# Screening crystals of space group C2 by maximum zone-centre phonon frequency without LO shift

Target: a maximum zone-centre phonon frequency without LO shift of 1009.19 cm⁻¹, give or take 30.00 cm⁻¹. Candidates: 8 crystals of space group C2. Method: MACE-MPA-0 in MACE, one crystal per run.

The table lists the volume per atom of every candidate, taken from earlier calculations.

```
candidate     volume per atom (Å³)
SiSnS4                       28.35
Mg2Ge2Sb3P                   29.03
GaInTeSe                     31.20
CdSi2GeO7                    11.28
GePb2O6                      13.81
Li2Ga2TeS3                   22.80
LaB3O6                       12.29
ZnCu2SiSe2S2                 20.12
```

Among crystals of space group C2, a larger volume per atom has mostly gone with a lower maximum zone-centre phonon frequency without LO shift in earlier results, so the search uses that.

The first run, for Li2Ga2TeS3, gives 339.61 cm⁻¹.

Too low. So next a crystal with a smaller volume per atom: CdSi2GeO7, whose volume per atom is 11.28 Å³. It gives 993.33 cm⁻¹.

So this is the crystal we were looking for.